Search over biaxial strain in the (001) plane for a specified mean nearest-neighbour distance of GaIn2AsP2 (Imm2)

Target for this series: a mean nearest-neighbour distance of 2.485 Å for GaIn2AsP2 (Imm2), within 0.001 Å, by adjusting the biaxial strain in the (001) plane. Calculations are done with PET-MAD-S 1.6+D3(BJ) in UPET 0.3.1. Only the settings -0.75, 0, +0.75 and +1.5 % were available for the calculations.

Starting at 0 %, the calculation yielded 2.479 Å. Given that stretching a crystal usually moves its atoms apart, a value that is too low indicates on which side the next setting should lie. Accordingly, +1.5 % was chosen and gave 2.491 Å. According to a linear estimate based on the last two runs, the target lies at about +0.75 %. The nearest possible setting is +0.75 %, and it gave 2.485 Å. The result agrees with the target of 2.485 Å within the tolerance, so no further runs are needed. The search took three runs.